For In2Ag9Au (Cmmm), the strain along [100] under uniaxial stress is sought at which the density amounts to 10.682 g/cm³, with a tolerance of 0.006 g/cm³. Calculations with r2SCAN in VASP 6.6.1 serve to find it. The settings open to calculation are restricted to -1.6, -0.8, 0, +0.8 and +1.6 %.

The first run, at 0 %, gives 10.714 g/cm³. The value obtained so far is too high. Since stretching a crystal usually lowers its density, the next run is made at +1.6 %, which gives 10.661 g/cm³. A straight line drawn through the last two points meets the target at about +0.97 %. The next run is carried out at the nearest available setting, +0.8 %, with the result 10.684 g/cm³. With this result the target of 10.682 g/cm³ is reached within the tolerance, and the search is ended.

All runs described in the preceding paragraphs are collected in the following table, in the order in which they were performed.

| strain (%) | density (g/cm³) |
|---|---|
| 0 | 10.714 |
| 1.6 | 10.661 |
| 0.8 | 10.684 |